The question for this entry: at which biaxial strain in the (100) plane does the mean nearest-neighbour distance of Bi2Sb4Te8Se (Cm) reach 3.0053 Å, within 0.0004 Å? We answer it with PBE+D3(BJ) calculations in VASP 6.6.1. The setup allows runs at 0, +1.5, +3 and +4.5 % and at nothing in between.

A first calculation at +1.5 % yields 3.0020 Å. Our last value was too low, and since stretching a crystal usually moves its atoms apart, we know where to look next. The run at +3 % gives 3.0045 Å.

We moved in the right direction, just not far enough. The next run is at +4.5 %, further on, and gives 3.0056 Å. That is within the tolerance, so the search ends here. For exactly 3.0053 Å, interpolation between the runs gives about +4.09 %.